At which biaxial strain in the (11-20) plane does the mean nearest-neighbour distance of Cd4Hg2SeS5 (P3m1) come to 2.5348 Å, within 0.0020 Å? This is determined with PET-OMAD-S+D3(BJ) in UPET. No settings other than 0, +1.5, +3 and +4.5 % were considered in the runs.

At 0 %, the first run yields 2.5115 Å. The result is too low, and stretching a crystal usually moves its atoms apart. The next setting is therefore +1.5 %, for which 2.5216 Å is obtained. The target is estimated at about +3.5 % by a straight line through the last two points. A run at +3 %, the nearest available setting, gives 2.5336 Å. This result lies within the tolerance, so no further runs are made.